Which value of the biaxial strain in the (010) plane gives ZrTi2PdSi4 (Pm) the required mean nearest-neighbour distance

We want the biaxial strain in the (010) plane that brings the mean nearest-neighbour distance of ZrTi2PdSi4 (Pm) to 2.5377 Å, with a tolerance of 0.0005 Å. To find it, we run calculations with r2SCAN in VASP 6.6.1 at several settings. Keep in mind that results can be obtained for 0, +0.8, +1.6 and +2.4 % only, so those are the settings we can check.

Our first try is at 0 %, and it comes out at 2.5309 Å. The value so far is too low. Since stretching a crystal usually moves its atoms apart, the next setting should be +0.8 %. It gives 2.5340 Å. A straight line through the last two runs reaches the target at about +1.75 %. The nearest available setting is +1.6 %, and it gives 2.5375 Å. That is close enough to the target of 2.5377 Å, and we can stop.